Aim: find the biaxial strain in the (0001) plane at which ZnS (P6_3mc) has a minimum direct gap of 3.48 eV, within 0.02 eV. Calculations with GLLB-SC in GPAW. All structures had been relaxed with PBEsol prior to the calculations. Only the following settings are open for runs: 0, +1.2, +2.4 and +3.6 %.

The first calculation, at 0 %, yields 3.79 eV.

The starting setting was the end of the available range, and its value was too high. The search can move in one direction only. Next: +2.4 %, giving 3.48 eV. That meets the target 3.48 eV within tolerance. Search stopped after two runs.